For Hf2WSiO8 (Pm), the pressure is sought at which the mean nearest-neighbour distance comes to 1.9159 Å, with a tolerance of 0.0005 Å. Each run uses r2SCAN as implemented in VASP. The available runs are restricted to the settings 0, 1.5, 3 and 4.5 GPa.

The first run, at 0 GPa, gives 1.9220 Å. It is known that pressure usually brings the atoms closer together. With the present value too high, the appropriate next setting is 3 GPa, and it gives 1.9158 Å. This lies within the tolerance, and the search is complete after two runs. Interpolation between the runs places exactly 1.9159 Å at about 2.95 GPa.